# Which of the crystals that contain magnesium has the wanted effective electron mass

The target is an effective electron mass of 0.29 mₑ, within 0.01 mₑ, among 10 crystals that contain magnesium. Each candidate's effective electron mass is calculated in turn with r2SCAN+D3(BJ) in VASP 6.6.1.

Below is the band gap of each candidate, taken from earlier calculations.

| candidate | structure | band gap (eV) |
|---|---|---|
| Mg2PCl | R3m | 0.6 |
| MgGeO3 | Pnma | 4.0 |
| Mg3P2 | P-3m1 | 1.6 |
| MgSnO2 | P4/nmm | 1.7 |
| MgZnBrN | R3m | 1.7 |
| Mg3Bi2S2Cl8 | C2/m | 2.3 |
| CaMg2Bi2 | P-3m1 | 1.0 |
| MgCl2 | Pmma | 5.2 |
| MgSiAs2 | I-42d | 1.5 |
| MgCdH4O4 | C2/m | 3.1 |

Among crystals that contain magnesium, a larger band gap has mostly gone with a larger effective electron mass in earlier results. That guided the choice here. The first candidate is MgSnO2, with an effective electron mass of 0.54 mₑ. The result is above the target, so I took Mg2PCl, with a smaller band gap of 0.6 eV. It gives 0.25 mₑ. A straight line through the last two results puts the target at a band gap of about 0.8 eV. Of those left, CaMg2Bi2 comes nearest (1.0 eV), and it gives 0.29 mₑ. So this crystal is the one that was wanted, and no further candidates need to be checked.